# Which share of Cl replaced by F brings SbI3Cl8 (P-1) to the wanted volume per atom

I searched for the share of Cl replaced by F at which the volume per atom of SbI3Cl8 (P-1) is 25.631 Å³, give or take 0.300 Å³, using SevenNet-0+D3(BJ) in SevenNet 0.13.0. Runs are possible at 0, 12.5, 62.5, 75 and 100 % and at no setting in between.

At 12.5 %, the first result was 31.731 Å³. The value was above the target, so I added a run at 62.5 % to see the direction. That gave 26.567 Å³. Going by a straight line through the last two points, about 72 % should hit the target. The nearest setting, 75 %, gave 24.913 Å³. Neither of the adjacent settings 62.5 % and 75 % gets within the tolerance, although 25.631 Å³ lies between what they give. The best of them is 75 %, with 24.913 Å³. By linear interpolation the target would be reached at about 70 %, which is not one of the available settings.